Exercise: choosing among crystals of three elements by transverse speed of sound

Problem: 10 crystals of three elements are candidates for a transverse speed of sound of 2.72 km/s, within 0.10 km/s. We calculate them one by one with SevenNet-l3i5 in SevenNet. Start from volume per atom, known for each candidate from earlier calculations.

```
candidate     structure  volume per atom (Å³)
TiCrC2             R-3m                 9.244
ThPdSn     half-Heusler                26.259
MnNiTe2            R-3m                19.774
Si5SnC6            P31m                11.237
Al5CuPt              Cm                15.286
CoNiB2           P2_1/m                 7.948
YNiSb      half-Heusler                21.449
Zr3NbO8            Pmmm                11.245
ZnSnAs2           P-4m2                26.443
Al2Cl5F          I4/mmm                23.219
```

Guide: in earlier results for crystals of three elements, the transverse speed of sound is mostly lower where the volume per atom is larger.

We start with ZnSnAs2: 1.91 km/s. Since the value is too low, YNiSb follows, its volume per atom being smaller at 21.449 Å³. It yields 2.23 km/s. The last two results, on a straight line, meet the target at a volume per atom of about 13.802 Å³. Nearest among those left: Al5CuPt, 15.286 Å³, giving 2.24 km/s. The result is below the target, so we move to a smaller volume per atom and take Zr3NbO8, at 11.245 Å³. Result: 3.68 km/s. After four runs, the search for 2.72 km/s stops without a match. The results and the search rule require a volume per atom between 11.245 Å³ and 15.286 Å³, and none of the remaining candidates lies in that interval. The nearest value found was 2.24 km/s, for Al5CuPt.